Which of the crystals of space group Cmmm has the wanted formation energy

Among 15 crystals of space group Cmmm, we look for a formation energy of -2.27 eV/atom with a tolerance of 0.10 eV/atom. The formation energy of each candidate is calculated with LDA in the unnamed code, one at a time.

Before choosing, we collect what is already known. Earlier calculations provide the mean nearest-neighbour distance for each candidate:

| candidate | mean nearest-neighbour distance (Å) |
|---|---|
| WMoSi4 | 2.5739 |
| NbSbSe4 | 2.5711 |
| NbSbS4 | 2.4464 |
| TaVO4 | 1.9621 |
| WSiGe | 2.6113 |
| Co3RuSi8 | 2.2886 |
| Ga2AgAs2 | 2.6234 |
| ZrTi3O8 | 1.9451 |
| Al2CuRu | 2.4982 |
| Al2NiCu | 2.4325 |
| GaAlN2 | 1.8761 |
| NbSbO4 | 2.0142 |
| AlAu | 2.6289 |
| NbVO4 | 1.9443 |
| ZnGa2As2 | 2.5951 |

Among crystals of space group Cmmm, a larger mean nearest-neighbour distance mostly goes with a higher formation energy, as earlier results show. We use this to choose among the candidates.

The first calculation is for NbSbS4 and gives -0.57 eV/atom. To lower the result, we choose a smaller mean nearest-neighbour distance. The candidate NbSbO4 (2.0142 Å) gives -2.23 eV/atom. This crystal meets the target of -2.27 eV/atom within the tolerance. The search ends here, after two runs.